Runs with PBEsol in VASP were used to locate the biaxial strain in the (001) plane at which the volume per atom of HfTi2NbSi8 (Amm2) equals 15.1 Å³ to within 0.1 Å³. The set of possible settings is fixed: 0, +1.5, +3 and +4.5 %.

The first run, at +4.5 %, gives 15.4 Å³.

So far the value is too high. The next setting follows from the fact that stretching a crystal usually gives it more volume, which points to +3 %. Its result is 15.1 Å³.

That is within the tolerance, so the search stops here.